**Adjusting the mean nearest-neighbour distance of ZrSnSe4 (P-3m1) by varying the biaxial strain in the (0001) plane**

Target: a mean nearest-neighbour distance of 2.7227 Å for ZrSnSe4 (P-3m1), within 0.0020 Å, reached by adjusting the biaxial strain in the (0001) plane. Method: PBE+D3(BJ), in GPAW 26.7.0. Calculations are available only at the following settings: -2.4, -1.2, 0, +1.2 and +2.4 %.

The first run, at 0 %, gives 2.7016 Å. The value so far is too low. Since stretching a crystal usually moves its atoms apart, the next run moves to +2.4 %, which gives 2.7233 Å. The deviation from the target is now within the tolerance. The search therefore ends after two runs.